Target: a density of 4.983 g/cm³ (tolerance 0.004 g/cm³) for Ga3As2P (P3m1), to be reached by adjusting the strain along [1-100] under uniaxial stress. Method PBEsol, code VASP. The choice of setting is restricted to -3, -2, -1 and 0 %.

At 0 %, the result is 4.958 g/cm³. The search moves to −1 %, because the value is too low and stretching a crystal usually lowers its density. At −1 % the result is 4.986 g/cm³. This is within the tolerance, and the search ends after two runs. Between the runs, an interpolation puts exactly 4.983 g/cm³ at about −0.89 %.